The aim is to find the thickness of a hydrogen-capped film with (110) faces at which the electron affinity of SiC (zinc blende) reaches 2.839 eV, within 0.030 eV. This is determined by calculations with PBEsol in Quantum ESPRESSO. Of all conceivable settings, runs are possible only at 4.6, 6.2, 7.7 and 9.2 Å.

An initial calculation at 4.6 Å resulted in 2.685 eV. A value that was too low was obtained with the first run, which used an extreme setting. Settings on one side only are left to be tried. 7.7 Å was run next and yielded 3.180 eV. With the target between the values at 4.6 Å and 7.7 Å, an intermediate setting of 6.2 Å was chosen. This yielded 2.821 eV. This is within the tolerance of the target, and the search was ended after three runs.